Out of 12 crystals that contain tungsten, which one has a maximum zone-centre phonon frequency without LO shift of 605 cm⁻¹ (within 20 cm⁻¹)? To find out, we calculated the maximum zone-centre phonon frequency without LO shift for the candidates one after the other, using MACE-MPA-0 in MACE.

For each candidate, the mean nearest-neighbour distance is known from previous calculations:

| candidate | mean nearest-neighbour distance (Å) |
|---|---|
| FeCo2WP2 (Pmn2_1) | 2.2339 |
| Sr2PtWO6 (I4/m) | 2.1170 |
| W2MoO9 (Cmmm) | 1.9281 |
| W3MoSi8 (Cmmm) | 2.6066 |
| Al4Cu2W3 (C222) | 2.5778 |
| Ti2TaAlW4 (P4/mmm) | 2.7483 |
| HfW4C5 (P-6m2) | 2.1975 |
| HfAg2WS6 (R3) | 2.4421 |
| HfWCN (P3m1) | 2.1979 |
| Co5IrW2 (Amm2) | 2.5201 |
| AgW4 (I4/mmm) | 2.7079 |
| Ta7WSi2C6 (Cm) | 2.1337 |

Earlier results for crystals that contain tungsten show that those with a larger mean nearest-neighbour distance mostly have a lower maximum zone-centre phonon frequency without LO shift. We used this to guide which candidate to try.

First we calculated HfWCN: 433 cm⁻¹. The value is below the target, so we picked Sr2PtWO6, which has a smaller mean nearest-neighbour distance (2.1170 Å). Its result is 767 cm⁻¹. Following a straight line through the last two points, the target should be at a mean nearest-neighbour distance of roughly 2.1562 Å. Ta7WSi2C6 (2.1337 Å) is the closest remaining candidate, and it gives 615 cm⁻¹. This crystal fits the target of 605 cm⁻¹, and the search ends after three runs.